At which biaxial strain in the (110) plane does the band gap of Bi2SeO2 (I4/mmm) reach 0.35 eV, give or take 0.01 eV? Calculations with LDA in FLEUR can answer that. These calculations start from structures that had already been relaxed with another method, PBEsol. Results can be obtained for 0, +1.2, +2.4 and +3.6 % and nothing in between.

The search opens at 0 %, with a result of 0.41 eV. The opening run sat at one end of the range of settings, and its value was too high. With only one direction left to explore, we move to +2.4 %, which produces 0.34 eV. That is close enough, and the search ends. Interpolated between the runs, the precise point for 0.35 eV lies near +2.06 %.